Among 12 crystals that contain niobium, we look for one with a density of states near the Fermi level of 0.645 states/eV per atom, within 0.020 states/eV per atom, calculating the density of states near the Fermi level with PBEsol in VASP for one candidate at a time. The following table collects the volume per atom for each candidate, as obtained in earlier calculations.

\begin{tabular}{lrr}
\hline
candidate & structure & volume per atom (Å³) \\
\hline
NbVTe4 & Cmmm & 26.10 \\
NbNiGe & P6\_3mc & 14.13 \\
MgNbPBr & Pmm2 & 24.06 \\
Ti2NbCN2 & Imm2 & 9.92 \\
Nb3Ag & Cu3Au type & 17.22 \\
BaZrNbPbO6 & Pmmm & 13.93 \\
Nb3Os & Pm-3n & 16.65 \\
Ti2TaNbSi4 & Pmm2 & 14.83 \\
TiNbC2 & P-6m2 & 12.38 \\
Ta3Nb2N5 & Amm2 & 10.65 \\
NbSnS4 & Cmmm & 21.66 \\
TiNb2C3 & P-3m1 & 10.65 \\
\hline
\end{tabular}

Among crystals that contain niobium, a larger volume per atom has mostly gone together with a higher density of states near the Fermi level in earlier results. This trend guides which candidate we try next.

Calculating Ti2TaNbSi4 first, we find a density of states near the Fermi level of 0.536 states/eV per atom.

This is too low, so we turn to a crystal with a larger volume per atom: Nb3Ag, whose volume per atom is 17.22 Å³. It gives 1.262 states/eV per atom.

The result exceeds the target, which points to a smaller volume per atom. We therefore take Nb3Os (16.65 Å³) and obtain 0.656 states/eV per atom.

This is within the tolerance of the target value, so this crystal is the one we were looking for, found after three runs.